## Searching among crystals of space group Fm-3m that contain boron for a given lattice parameter a

Which of 8 crystals of space group Fm-3m that contain boron has a lattice parameter a of 7.4125 Å, within 0.1000 Å? To answer this, we calculate the lattice parameter a of one candidate after another with MACE-MPA-0 in MACE 0.3.16. Each candidate's mean atomic mass is known already, and the table below lists it.

```
candidate  mean atomic mass (u)
GdB12                     22.07
Co21Pt2B6                 58.37
ZrB12                     17.00
Co21Ni2B6                 48.96
Ba2RuBO6                  48.25
LaGdB12                   30.42
Mn2Co21B6                 48.70
Fe2Co21B6                 48.76
```

The choice is guided by a tendency seen in earlier results for crystals of space group Fm-3m that contain boron: a higher mean atomic mass mostly goes with a larger lattice parameter a.

The first calculation, for Co21Ni2B6, yields a lattice parameter a of 10.4322 Å.

The result exceeds the target. We therefore turn to ZrB12, whose mean atomic mass is lower at 17.00 u, and obtain 7.4125 Å.

The result matches the target of 7.4125 Å within the tolerance, so this is the crystal we were looking for.